Crystals that contain antimony with a chosen mean nearest-neighbour distance

Which of these 12 crystals that contain antimony has a mean nearest-neighbour distance of 2.692 Å, within 0.030 Å? The mean nearest-neighbour distance is calculated with PET-OMat-S in UPET, one candidate at a time. Each candidate's mean atomic mass is already available, as listed here.

```
candidate           mean atomic mass (u)
Mn3Cu2PtSb3 (P3m1)                    95
GeSb2S4 (I-4m2)                       63
VCo2MoSb4 (P-6m2)                     94
Ga3In3Sb2N4 (P3m1)                    71
AlGa2InSb4 (P3m1)                     96
In6Sb2P3N (P3m1)                      87
Cs2LiSbI6 (Amm2)                     116
B7Sb2As2P3 (R3m)                      40
Ga5Sb4P (R3m)                         87
Mn2Co2SbAs (P-4m2)                    71
GeSnBi2Sb2Te8 (P2)                   134
MnCrSb2 (P-3m1)                       88
```

Earlier results for crystals that contain antimony show that those with a higher mean atomic mass mostly have a larger mean nearest-neighbour distance, which helps guide the choice. The search starts with Mn2Co2SbAs, which gives 2.431 Å. That is below the target. Next comes VCo2MoSb4, with a higher mean atomic mass of 94 u, and it gives 2.595 Å. Drawing a straight line through the two latest results, the target should lie near a mean atomic mass of 108 u. The closest remaining candidate is Cs2LiSbI6 (116 u), which yields 3.152 Å. From a straight line through the last two points, the target corresponds to a mean atomic mass of roughly 98 u. Among the remaining crystals, AlGa2InSb4 with 96 u comes closest. It gives 2.721 Å. This meets the target: AlGa2InSb4, with 2.721 Å, found after four runs.